A crystal with the wanted change in volume per atom among point defects in crystals that contain zirconium

We looked for a crystal with a change in volume per atom of 1.3 %, give or take 0.1 %, among 10 point defects in crystals that contain zirconium. Candidates were calculated one by one with HISS in the unnamed code.

Earlier calculations have already provided the distance to the site's neighbours for all candidates. They are:

<table>
<tr><th>candidate</th><th>crystal structure</th><th>defect</th><th>mean distance to neighbours (Å)</th></tr>
<tr><td>Zr5Ge3</td><td>P6_3/mcm</td><td>Ta-doped, cell of 32 atoms</td><td>3.2100</td></tr>
<tr><td>Zr5Si3</td><td>P6_3/mcm</td><td>As-doped, cell of 32 atoms</td><td>2.9352</td></tr>
<tr><td>SrZrTeO6</td><td>P312</td><td>Ti-doped, cell of 54 atoms</td><td>1.9626</td></tr>
<tr><td>SrZrO3</td><td>Pnma</td><td>8.33% P</td><td>2.5434</td></tr>
<tr><td>Sc9ZrIn2</td><td>P4/mmm</td><td>Y-doped, cell of 24 atoms</td><td>3.2862</td></tr>
<tr><td>Zr5Te4</td><td>I4/m</td><td>Se-doped, cell of 27 atoms</td><td>2.8015</td></tr>
<tr><td>ZrHf2C2</td><td>R-3m</td><td>Nb-doped, cell of 35 atoms</td><td>2.3182</td></tr>
<tr><td>ZrO2</td><td>P2_1/c</td><td>12.5% Ru</td><td>2.1335</td></tr>
<tr><td>Zr3InN2</td><td>P6_3/mmc</td><td>B-doped, cell of 36 atoms</td><td>2.3143</td></tr>
<tr><td>YZrN2</td><td>R-3m</td><td>Ti-doped, cell of 28 atoms</td><td>2.2387</td></tr>
</table>

Earlier results for point defects in crystals that contain zirconium show that those with a larger distance to the site's neighbours mostly have a larger change in volume per atom. This helps decide which candidate to try next. A first calculation for Ti-doped YZrN2 gives a change in volume per atom of -1.4 %. The result is below the target, so the next candidate should have a larger distance to the site's neighbours. Se-doped Zr5Te4, with 2.8015 Å, comes out at -1.0 %. Too low. We move to a larger distance to the site's neighbours and try Ta-doped Zr5Ge3 (3.2100 Å), which gives -0.9 %. Since that is too low, we pick Y-doped Sc9ZrIn2, whose distance to the site's neighbours is larger at 3.2862 Å. Its result is 1.3 %. This crystal is the one we were after, and the search ends.